Target: a band gap of 2.34 eV ± 0.01 eV for Rb2TaNbO6 (Pmm2). Setting varied: pressure. Method: r2SCAN, run in VASP 6.6.1. Only the settings 0, 5, 10 and 20 GPa are available for runs.

A first run at 0 GPa yields 2.70 eV. Since the first run sat at one end of the range and came out too high, only the settings on the opposite side are left. 5 GPa is next and gives 2.47 eV. By a straight line through the last two points, the target lies at about 7.8 GPa. 10 GPa is nearest and gives 2.34 eV. This matches the target of 2.34 eV within the tolerance, so the search ends after three runs.